**Tuning the volume per atom of BaSc2SnO6 (R32) through the pressure**

To find the pressure that gives BaSc2SnO6 (R32) a volume per atom of 11.995 Å³ (within 0.060 Å³), I ran VASP with PBEsol at several settings. Keep in mind that the settings are limited to 0, 4, 8, 12 and 16 GPa.

I began with a run at 12 GPa. It came out at 12.235 Å³. We are too high at this point. It is known that pressure lowers the volume per atom. That points to 16 GPa, which gives 11.976 Å³. This lies within the tolerance of the target. The search took two runs.